The goal is a mean nearest-neighbour distance of 3.079 Å for LaYGeI2 (R3m), within 0.002 Å, by adjusting the biaxial strain in the (0001) plane. The runs below were done with PBE+D3(BJ) in VASP. Of all the settings one might want, only 0, +1, +2 and +3 % can actually be computed.

I started at +1 %, which gives 3.067 Å. Here it helps to recall that stretching a crystal usually moves its atoms apart. The value is currently too low, so the next run uses +3 % and gives 3.091 Å.

Fitting a straight line to the last two runs gives roughly +2.0 %. Taking the nearest available setting, +2 %, the result is 3.079 Å. This result is close enough to 3.079 Å, and the search ends after three runs.